Target: a lattice parameter a of 6.3025 Å, within 0.0080 Å. Candidates: 8 crystals with the half-Heusler structure that contain gold. Each is calculated with PET-OMat-S in UPET 0.3.1, one at a time.

The mean atomic mass of each candidate is already known. It is listed below.

```
candidate  mean atomic mass (u)
TiGaAu                      105
AlGaAu                       98
ZnAuAs                      112
MnAuSn                      124
MgAuN                        78
ZrGaAu                      119
InCuAu                      125
HfGaAu                      148
```

Earlier data on crystals with the half-Heusler structure that contain gold show a trend. A higher mean atomic mass mostly comes with a larger lattice parameter a.

The search begins with AlGaAu. The calculated lattice parameter a is 6.1126 Å.

The result falls short of the target. We move to ZnAuAs, with a higher mean atomic mass of 112 u, and get 6.2291 Å.

The linear estimate for the mean atomic mass is about 121 u. ZrGaAu comes closest among the remaining candidates, at 119 u. Result: 6.3036 Å.

This is the crystal sought. The search ends after three runs.